### Matching a chosen density within crystals of two elements

Runs with MACE-MPA-0 in MACE are made on 9 crystals of two elements, one candidate at a time, to find one with a density of 6.0 g/cm³ to within 0.2 g/cm³.

Known values of mean atomic mass for all candidates:

```
candidate  structure  mean atomic mass (u)
Ge5Pb           P3m1                    95
Al2Co         I4/mmm                    38
Ge5Sn          I-4m2                    80
SnSe       NiAs type                    99
Ge7Sn             Cm                    78
Si7Ge9          P3m1                    53
SnPb       CsCl type                   163
LiAu       CsCl type                   102
Fe2Ni3        I4/mmm                    58
```

As a guide: in earlier results for crystals of two elements, a higher mean atomic mass usually came with a higher density.

Starting with Ge5Sn: 5.3 g/cm³. Since that is too low, Ge5Pb is run next for its higher mean atomic mass (95 u). It gives 6.0 g/cm³. That matches the target of 6.0 g/cm³. Search closed after two runs.